For GaInAs2 (P-4m2), the density is to be brought to 5.24 g/cm³, within 0.01 g/cm³, by varying the strain along [110] under uniaxial stress. Calculations with PBE in VASP supply the values. Only the settings -1.5, 0, +1.5 and +3 % can be computed.

A first calculation at +3 % yields 5.16 g/cm³.

So far the result is too low. It is known that stretching a crystal usually lowers its density. The search therefore moves to 0 %, which gives 5.21 g/cm³.

The last two runs, joined by a straight line, meet the target near -1.8 %. Of the available settings, -1.5 % is closest. It gives 5.24 g/cm³.

The target was 5.24 g/cm³. This result is within the tolerance, so no further run is needed.